We want the share of Sr replaced by Ba that brings the band gap of SrZrO3 (Pnma) to 3.72 eV, to within 0.02 eV. Calculations with PBE in VASP are used to find it. In this workflow the setting can take the values 0, 25, 50, 75 and 100 % and nothing in between.

At 25 %, the first calculation gives 3.56 eV. The result lies below the target. A second run at 50 % is needed to find the direction, and it gives 3.52 eV. The direction was wrong, so we go to the other side, to 0 %, and obtain 3.71 eV. The result is within the tolerance, which ends the search.